This search asks at which pressure Nb (bcc) reaches a density of 8.991 g/cm³, within 0.010 g/cm³. Quantum ESPRESSO with vdW-DF-cx supplies the values. Only the settings 0, 2, 4 and 6 GPa are available for a run, and the search stays within them.

The first run, at 0 GPa, gives 8.797 g/cm³.

At this point the value is too low. The next run uses 4 GPa, because pressure raises the density, and it gives 8.987 g/cm³.

This meets the target of 8.991 g/cm³ within the tolerance, after two runs in total.